This section determines the strain along [0001] under uniaxial stress that brings the minimum direct gap of Te (P3_121) to 0.48 eV within 0.01 eV. The calculations use WC in FLEUR MaX-R8.1. The geometries rest on HSE06, with which we relax each crystal before the calculations reported here. Our calculations admit no settings other than -1, -0.5, 0, +0.5 and +1 %.

At 0 %, the starting point, the calculation yields 0.50 eV.

Too high a value and only one run leave the direction open. A second calculation at +1 % returns 0.39 eV.

The target lies between the results at 0 % and at +1 %, so we run next at +0.5 %, between the two. It gives 0.44 eV.

The settings 0 % and +0.5 % are neighbours, and the target 0.48 eV lies between their results, yet neither result falls within the tolerance. The closer of the two is 0 %, with 0.50 eV. A straight line between the two results reaches the target at about +0.17 %.